**Exercise: finding a target electron affinity among films with (100) faces**

In this exercise, the electron affinity of 11 films with (100) faces is calculated one candidate at a time, using LDA in SIESTA 5.4.2, until one comes within 0.050 eV of 3.413 eV. The geometries come from an earlier relaxation with PBEsol.

The following table gives the band gap for each candidate, as found in earlier calculations.

```
candidate       crystal structure                     film  band gap (eV)
InAlN2(100)                Pna2_1                   14.3 Å            1.1
Si5Ge(100)                  I-4m2          5.8 Å, H-capped            1.4
Ag2Se(100)             P2_12_12_1                    9.0 Å            1.0
YScO3(100)                   C2/m                   17.5 Å            3.7
Si2CN4(100)                  Aea2                   11.0 Å            3.6
Zn3Hg2Te5(100)              I-4m2                    4.4 Å            1.9
ZnGeN2(100)                Pna2_1                    8.2 Å            1.2
MgZn2Te3(100)                   –  11 Å, Te at the surface            2.1
ScInO3(100)                  C2/m                    5.7 Å            1.9
Si5Sn(100)                  I-4m2          5.9 Å, H-capped            1.0
Ga2SeS(100)                Pmn2_1                    5.6 Å            0.3
```

For films with (100) faces, previous calculations suggest that as the band gap rises, the electron affinity tends to fall. We choose the next candidate on that basis.

Our first candidate, YScO3(100), gives 2.469 eV. The value lies below the target, and the next choice is therefore MgZn2Te3(100), with a smaller band gap of 2.1 eV. Its result is 3.422 eV. This is the crystal we were looking for, so the search stops here.